I ask at which pressure the mean nearest-neighbour distance of Zn3CdTe2Se2 (Pm) reaches 2.510 Å, within 0.001 Å, and answer it with PBEsol calculations in ABINIT. I can only run calculations at the following settings: 0, 0.5, 1 and 1.5 GPa.

A first calculation at 0 GPa yields 2.518 Å.

With the value too high at this point, I use the fact that pressure usually brings the atoms closer together. Accordingly I run 0.5 GPa next, which gives 2.511 Å.

The result falls inside the tolerance, and I stop the search at this point.